**Biaxial strain in the (010) plane and the density of Si5GeN8 (Pm)**

We search for the biaxial strain in the (010) plane that brings the density of Si5GeN8 (Pm) to 3.68 g/cm³ within 0.01 g/cm³, using LDA in VASP 6.6.1. The available runs cover -2.4, -1.6, -0.8 and 0 % and no settings in between.

At 0 %, the first run yields 3.63 g/cm³.

The current result is too low, and stretching a crystal usually lowers its density. The search therefore tries −0.8 % next and obtains 3.68 g/cm³. The result lies within the tolerance, which ends the search after two runs.